We search 14 crystals of space group P3_121 for a band gap of 2.7 eV, within 0.2 eV, calculating one candidate after another with PBE as implemented in VASP 6.6.1.

From earlier calculations, we have the following values of mean nearest-neighbour distance for the candidates.

| candidate | mean nearest-neighbour distance (Å) |
|---|---|
| CdS | 2.589 |
| BAsO4 | 1.521 |
| FePO4 | 1.602 |
| ZnS | 2.505 |
| GaPO4 | 1.596 |
| AlPO4 | 1.574 |
| AlSbO4 | 1.789 |
| S | 2.071 |
| HgO | 2.057 |
| CdTe | 2.892 |
| BSbO4 | 1.554 |
| BNO4 | 1.409 |
| BeH2 | 1.426 |
| HfO2 | 1.950 |

Earlier work on crystals of space group P3_121 suggests a helpful rule for them: where the mean nearest-neighbour distance is larger, the band gap is mostly smaller. This guides the choice.

The search opens with BAsO4, and its band gap is 3.9 eV. Since the result is above the target, the next candidate should have a larger mean nearest-neighbour distance. We pick AlSbO4 (1.789 Å), which gives 2.6 eV. This crystal fits the target of 2.7 eV, which ends the search.